The aim is to find the biaxial strain in the (0001) plane at which Si7C3 (R3m) has a mean nearest-neighbour distance of 1.9846 Å, to within 0.0004 Å. The runs use PBE in VASP. The choice is limited to -1.5, -0.75, 0, +0.75 and +1.5 %. Settings in between can't be run.

Run one is at -0.75 % and yields 1.9858 Å. The value so far is too high. Since stretching a crystal usually moves its atoms apart, the next setting to try is -1.5 %. It gives 1.9849 Å. That is within the tolerance, so the search stops here.